Finding the strain along [100] under uniaxial stress that gives Al3Co (P4/mmm) a target Fermi velocity

For Al3Co (P4/mmm), the strain along [100] under uniaxial stress giving a Fermi velocity of 5.664 ×10⁵ m/s within 0.020 ×10⁵ m/s is sought through PBE calculations in GPAW. Within this study, simulations are restricted to -1.2, 0, +1.2 and +2.4 %.

At -1.2 %, the initial calculation yields 5.849 ×10⁵ m/s.

Starting from the outermost setting produced a result that was too high. This leaves one side of the range, and 0 % is tried next, giving 5.785 ×10⁵ m/s.

Linear estimation from the last two points suggests about +2.3 %, so +2.4 % is run next, yielding 5.464 ×10⁵ m/s.

Next comes +1.2 %, the setting closest to the linear estimate of about +0.9 %. It gives 5.651 ×10⁵ m/s.

The result agrees with the target of 5.664 ×10⁵ m/s within the tolerance, and the search is complete.